## Finding the pressure that gives ScAlGa2O6 (P4/mmm) a chosen lattice parameter a

For ScAlGa2O6 (P4/mmm), we look for the pressure that gives a lattice parameter a of 3.84 Å (within 0.01 Å). Calculations with MACE-MPA-0 in MACE 0.3.16 will tell us. We can only run the calculation at a fixed set of settings. These are 0, 3, 6 and 9 GPa.

We start at 0 GPa. The result is 3.95 Å. Physics tells us that pressure usually shortens the lattice parameters. The value is too high, so we step to 6 GPa. The result is 3.88 Å.

Draw a straight line through the last two runs. It reaches the target at about 9.4 GPa. The nearest available setting is 9 GPa. It gives 3.84 Å. That meets the tolerance. No further runs are needed.

Below, each run appears once, in the order in which it was made.

```json
[
  {"pressure (GPa)": 0, "a (Å)": 3.95},
  {"pressure (GPa)": 6, "a (Å)": 3.88},
  {"pressure (GPa)": 9, "a (Å)": 3.84}
]
```